The question is which of 11 films with (110) faces that contain tellurium has an electron affinity of 4.13 eV, within 0.08 eV. The electron affinity is calculated with LDA in VASP, one candidate after the other. The following table gives the known band gap of the candidates. All values are from earlier calculations.

```
candidate         crystal structure                     film  band gap (eV)
AgInTe2(110)                  I-42d                    6.7 Å          0.665
CdTe(110)               zinc blende                    9.1 Å          1.392
InCuTe2(110)                  I-42d                    8.7 Å          0.760
CsSc3Au2Te6(110)               C2/m                   12.0 Å          0.530
BaCdTe2(110)                      –  10 Å, Cd at the surface          0.375
ZnTe(110)               zinc blende                    4.2 Å          2.260
CaTe(110)                 rock salt                    4.5 Å          2.147
Sb4Te5Se(110)                  C2/m                    7.1 Å          0.377
BaPbTe2(110)                      –  10 Å, Pb at the surface          0.703
BaSrTe2(110)                      –  10 Å, Sr at the surface          1.506
BaTe(110)                         –  10 Å, Ba at the surface          1.414
```

The choice follows a trend seen in earlier results for films with (110) faces that contain tellurium. When the band gap is larger, the electron affinity is mostly smaller.

1. Candidate 1 is AgInTe2(110), with a result of 4.71 eV.
2. Too high. We pick a candidate with a larger band gap, CdTe(110) (1.392 eV). The result is 4.02 eV.
3. Too low. We pick a candidate with a smaller band gap, InCuTe2(110) (0.760 eV). The result is 4.09 eV.

The search is complete. This is the crystal it was looking for.